The biaxial strain in the (0001) plane at which Zr2Hf3N5 (R-3m) reaches a chosen in-plane stress

The aim of this search is to find the biaxial strain in the (0001) plane at which the in-plane stress of Zr2Hf3N5 (R-3m) reaches 7.1 GPa, within 0.7 GPa. The question is answered with PET-MAD-S 1.6 calculations in UPET. It should be kept in mind that the runs are restricted to the settings -2, -1, +1 and +2 %.

As a starting point, a run at -1 % yields -3.6 GPa.

So far the value is too low. Since more stretching needs more tensile stress, the next setting should lie on the side that corrects this, and +1 % was chosen. It gave 3.5 GPa.

A straight line through the last two results reaches the target at about +2.0 %. The nearest available setting is +2 %, which gives 7.1 GPa.

This is close enough to the target to end the search, which took three runs in total.

The following table gathers the runs described above and gives them in the order in which they were done.

```
strain (%)  in-plane stress (GPa)
-1                           -3.6
1                             3.5
2                             7.1
```